Calculations with PBEsol in the unnamed plane-wave code, one candidate at a time, are to find which of 8 crystals with the Heusler structure that contain molybdenum has a phonon-limited resistivity at 300 K of 37.2 μΩ cm within 0.3 μΩ cm. The Fermi velocity of each candidate, known from earlier calculations, is listed below.

| candidate | mean Fermi velocity (×10⁵ m/s) |
|---|---|
| Ti2NiMo | 3.46 |
| Ti2RuMo | 4.84 |
| ZrNbMo2 | 5.56 |
| TiNbMo2 | 5.15 |
| TaW2Mo | 7.88 |
| Ti2AlMo | 3.17 |
| Ti2CuMo | 3.67 |
| TiTaMo2 | 5.03 |

In crystals with the Heusler structure that contain molybdenum, as earlier results show, the phonon-limited resistivity at 300 K mostly falls as the Fermi velocity rises, being lower where the Fermi velocity is higher, and the choice follows this.

1. First, TiNbMo2 is calculated, giving 11.5 μΩ cm.
2. The result is too low, which points to a lower Fermi velocity. The next candidate is therefore Ti2AlMo, with a Fermi velocity of 3.17 ×10⁵ m/s, and it gives 37.2 μΩ cm.

The result meets the target of 37.2 μΩ cm within the tolerance, so this is the crystal sought.